Target effective electron mass among crystals of four elements

The search covers 9 crystals of four elements. Effective electron mass is calculated successively with PBE in SIESTA until a value within 0.07 mₑ of 0.83 mₑ is found. The table lists the band gap of every candidate, taken from earlier calculations.

```
candidate         band gap (eV)
Al4Sb2AsP (R3m)           0.449
SrZr2PbO6 (P4mm)          2.979
Hf2SiSnO8 (Immm)          1.816
YScSi2O7 (C2/c)           4.322
YScAlN3 (P3m1)            0.352
Mg5TeSe3S (Imm2)          1.887
LiLaW2O8 (I-4)            3.973
Zn2SiGeN4 (Pc)            2.482
Na4SeSO8 (F222)           3.006
```

For crystals of four elements, earlier results indicate that the effective electron mass is mostly larger where the band gap is larger. Candidates are selected accordingly.

1. First calculated: Al4Sb2AsP, with an effective electron mass of 0.17 mₑ.
2. This is too low, so a crystal with a larger band gap is next: Hf2SiSnO8, with 1.816 eV. It gives 0.36 mₑ.
3. The value is too low. SrZr2PbO6, whose band gap is larger at 2.979 eV, is calculated next and gives 0.51 mₑ.
4. Since the value is below the target, Na4SeSO8 is chosen for its larger band gap (3.006 eV). Result: 0.79 mₑ.

The result matches 0.83 mₑ, so this crystal is the one sought. The search ends after four runs.